There are 14 crystals of two elements to choose from. We want one with an electronic permittivity of 1.869, give or take 0.100. Each candidate is calculated in turn with PBE in VASP.

The band gap of every candidate is already known from earlier calculations. Here they are.

| candidate | band gap (eV) |
|---|---|
| LaCl3 (P6_3/m) | 3.763 |
| B6P (R-3m) | 2.482 |
| HfO2 (rutile) | 3.900 |
| KH (rock salt) | 3.433 |
| KBr (rock salt) | 4.306 |
| SiO2 (R32) | 5.556 |
| AlF3 (ReO3 type) | 7.408 |
| CsF (rock salt) | 5.260 |
| Li3P (P6/mmm) | 0.990 |
| GeO2 (P4_32_12) | 3.250 |
| NaO (P-62m) | 1.770 |
| SrH2 (Pnma) | 3.129 |
| SiO2 (Fd-3m) | 5.368 |
| BeF2 (P3_121) | 8.277 |

Earlier results for crystals of two elements show a pattern. Those with a larger band gap mostly have a lower electronic permittivity. This guides the choice of the next candidate. The search begins with NaO. The calculation gives 2.475. The result is above the target. We turn to a crystal with a larger band gap: B6P, at 2.482 eV. Its result is 7.540. The rule of thumb fails for B6P. Its result lies further off. Clearly the band gap is not the only factor, so the search goes on. To bring the value down, we need a larger band gap. BeF2 has 8.277 eV and gives 1.787. This crystal is the one that was sought, and the search stops.